The question is at which thickness of a film with (11-20) faces the mean nearest-neighbour distance of LaCu2 (P6/mmm) reaches 2.588 Å, within 0.002 Å. We answer it with PBEsol calculations in Quantum ESPRESSO. In this protocol, the allowed settings are fixed to 4.3, 6.4, 8.5 and 10.7 Å. Intermediate settings cannot be run.

We begin with 10.7 Å, which yields 2.630 Å. Because the opening run was made at an extreme setting and already gave a value that is too high, the search can only move in one direction. We continue with 6.4 Å, which yields 2.611 Å.

The direction was right, but the step was too short. The next run is at 4.3 Å, further on. It gives 2.589 Å. That is close enough to the target, and no further run is needed.

For reference, all runs are collected in the following table in the order they were carried out.

```
thickness (Å)	mean nearest-neighbour distance (Å)
10.7	2.630
6.4	2.611
4.3	2.589
```